Which strain along [111] under uniaxial stress brings the transverse strain of Li2Se (antifluorite) to 0.414 %, give or take 0.040 %? The answer comes from PBEsol calculations in GPAW 26.7.0. Results are available for -2, -1, +1 and +2 %, and nowhere in between.

Starting at +2 % gives a value of -0.358 %.
The value so far is too low. Since a crystal that is stretched in one direction usually shrinks across it, the next run uses +1 %, which gives -0.184 %.
The last two runs, joined by a straight line, point to about -2.4 %. The nearest setting available is -2 %, and it gives 0.398 %.
That is within the tolerance. The setting sought is -2 %, with 0.398 %, found after three runs.